We search for the biaxial strain in the (100) plane that brings the strain normal to the plane of AlGa4InAs2P4 (Cm) to 0.982 %, with a tolerance of 0.100 %. Each run uses PBEsol in the unnamed code. The choice of settings is limited to -2, -1, +1 and +2 %.

Starting at +1 % gives -0.495 %.

So far the result is too low. We know that a crystal that is stretched in a plane usually gets thinner across it. This points to -1 % as the next setting, which gives 0.513 %.

A straight line through the last two runs reaches the target at about -1.9 %. The nearest available setting is -2 %, which gives 1.049 %.

This meets the target of 0.982 % within the tolerance, and the search stops.